**Picking a crystal by its density among crystals of space group P3m1**

Out of 9 crystals of space group P3m1, we want the one with a density of 14.2 g/cm³, give or take 0.2 g/cm³. Each candidate gets its own SevenNet-0 run in SevenNet 0.13.0. The table lists the mean atomic mass for each candidate. We have those numbers already.

| candidate | mean atomic mass (u) |
|---|---|
| HfTa2CN2 | 96.74 |
| Zr2Cr2SiC3 | 43.82 |
| In2CO | 64.41 |
| Si3Ge | 39.22 |
| HfTiSO | 68.60 |
| GeSnPb4C2 | 130.52 |
| GaAlAs2 | 61.64 |
| Al2In4Sb5N | 94.67 |
| Cu7Ag2Sn2Bi | 92.25 |

We look at earlier results for crystals of space group P3m1. Those with a higher mean atomic mass mostly show a higher density. So we choose with that in mind.

1. For HfTiSO, the density is 8.3 g/cm³. That's our starting point.
2. Below target. Next is HfTa2CN2, whose mean atomic mass is higher, at 96.74 u. We get 14.2 g/cm³.

That matches 14.2 g/cm³. This is the one. It took two runs.